The target is an ionisation energy of 6.134 eV, with a tolerance of 0.100 eV. There are 12 films with (010) faces that contain oxygen to choose from. We calculate them one at a time, with PBEsol in CP2K. The structures used here were not relaxed with the same method. They were relaxed beforehand with r2SCAN.

We already know the band gap for every candidate from earlier calculations. Here they are.

```
candidate        crystal structure    film  band gap (eV)
Li5AlO4(010)                  Pmmn   6.4 Å          3.163
ZrHfO4(010)                     Pc   5.2 Å          3.994
MgZn2O3(010)                  Imm2  19.4 Å          1.400
LiHC2O2(010)                   P-1   4.7 Å          2.821
TaNbO5(010)                 P2_1/m   9.6 Å          1.940
NbVO5(010)                      Cm   5.6 Å          1.698
KClO3(010)                  P2_1/m  11.2 Å          5.115
ScTaO4(010)                    P-1   5.1 Å          2.877
Nb2O5(010)                    Pmmn  12.9 Å          1.284
LiBO2(010)                  P2_1/c  10.9 Å          5.334
MgHf2O5(010)                  Cmcm  10.3 Å          3.492
Na3In2CoO6(010)               C2/m  14.1 Å          0.535
```

Earlier work on films with (010) faces that contain oxygen gives us a hint. If the band gap is larger, the ionisation energy is mostly higher as well. We follow this hint when choosing.

The search starts at LiBO2(010). There the ionisation energy is 6.463 eV.

This result is too high. So we pick a crystal with a smaller band gap. We choose KClO3(010), whose band gap is 5.115 eV. It gives 6.693 eV.

The result for KClO3(010) is a surprise. It lies further from the target, although the band gap suggested otherwise. The band gap is not the only factor. The search continues. Since the value is too high, a crystal with a smaller band gap is chosen next. This is MgHf2O5(010), with 3.492 eV, and it gives 7.061 eV.

Here the rule of thumb fails. MgHf2O5(010) moved us away from the target. The band gap does not explain everything. We continue. Being too high, this led us to a candidate with a smaller band gap, namely TaNbO5(010) (1.940 eV), for which the calculation gives 6.192 eV.

This crystal is the one we wanted. The search ends after four runs.